**YFeNi4 (P-6m2): finding the right share of Ni replaced by Pt for a target formation energy**

What share of Ni replaced by Pt puts the formation energy of YFeNi4 (P-6m2) at −0.3263 eV/atom? Within 0.0100 eV/atom is good enough. We try settings one by one with PBEsol in SIESTA 5.4.2. The choices are 0, 25, 50, 75 and 100 %. Those are the only settings we can run.

We start at 100 %. That gives −0.5224 eV/atom. Too low at the extreme setting. So we can drop that end and look only the other way. 50 % is next. The result is −0.4865 eV/atom. Good direction. Not enough, though. We push on to 0 % and get −0.2398 eV/atom. Put a straight line through those two points. The target sits at roughly 18 %. We run 25 %, the nearest setting, and get −0.3328 eV/atom. Close enough to −0.3263 eV/atom. We can stop.